Among 10 films that contain calcium, we look for one whose ionisation energy equals 4.065 eV, within 0.100 eV, calculating one candidate after another with LDA in SIESTA. Earlier calculations provide the following values of the band gap for the candidates.

```
candidate        crystal structure                     film  band gap (eV)
CaPbTeSe(11-20)                  –   9 Å, Se at the surface          1.480
CaBe2As2(11-20)              P-3m1                   11.4 Å          1.083
CaH2(110)                 fluorite                   11.4 Å          0.209
CaPbTeS(11-20)                   –    9 Å, S at the surface          1.446
Ca4SbPO(100)                  I4mm                    9.1 Å          0.635
CaMnO3(100)                   Pnma                    5.3 Å          0.531
Sr2Ca3Cl10(001)                  –  10 Å, Sr at the surface          4.983
CaSO4(001)                    Cmcm                   14.0 Å          5.826
Ba2Ca3Cl10(001)                  –  10 Å, Ba at the surface          4.627
CaMgS2(10-10)                 R-3m                    6.7 Å          1.752
```

Among films that contain calcium, a larger band gap mostly goes with a higher ionisation energy, according to earlier results. The search uses this to choose among the candidates.

1. First, we calculate Ba2Ca3Cl10(001) and obtain 5.266 eV.
2. Too high, so we turn to CaMgS2(10-10), whose band gap of 1.752 eV is smaller. It gives 5.011 eV.
3. Since the value is too high, the next choice is CaH2(110), with a smaller band gap of 0.209 eV. The calculation returns 2.694 eV.
4. A linear estimate from the last two results points to a band gap near 1.122 eV. The closest remaining candidate is CaBe2As2(11-20), at 1.083 eV, and it yields 4.018 eV.

With this result, the crystal matches the target, and the search finishes.